In this example we wanted to know at which biaxial strain in the (001) plane the density of NiPdPt2Si4 (Pm) reached 10.002 g/cm³, within 0.010 g/cm³. We answered this with PBEsol calculations in VASP. We could only run calculations at -1.5, -0.75, 0, +0.75 and +1.5 %, so we limited the search to these settings.

As a starting point we chose 0 %. The result was 9.861 g/cm³. At this point the value was too low. We knew that stretching a crystal usually lowers its density, so we chose -0.75 % as the next setting, on the side that this pointed to. It gave 9.933 g/cm³. A straight line through the last two runs reached the target at about -1.47 %. The nearest setting available was -1.5 %, which gave 10.005 g/cm³. This met the target of 10.002 g/cm³ within the tolerance, so we stopped.

The table below lists all the runs described above, in the order in which they were made.

| strain (%) | density (g/cm³) |
|---|---|
| 0 | 9.861 |
| -0.75 | 9.933 |
| -1.5 | 10.005 |